### ZnIn2SnO6 (P-6m2): lattice parameter a against pressure

At which pressure does the lattice parameter a of ZnIn2SnO6 (P-6m2) reach 3.45 Å, within 0.01 Å? Calculations with PET-OMAD-S in UPET answer this. Runs are possible only at 0, 5, 10 and 15 GPa.

We begin at 0 GPa and get 3.53 Å.

At this point the value is too high. The next setting follows from a known fact: pressure usually shortens the lattice parameters. So we take 5 GPa. This gives 3.50 Å.

A linear estimate from the last two runs gives about 13.3 GPa. The closest setting we can use is 15 GPa. The result is 3.45 Å.

This meets the target. At 15 GPa the value is 3.45 Å.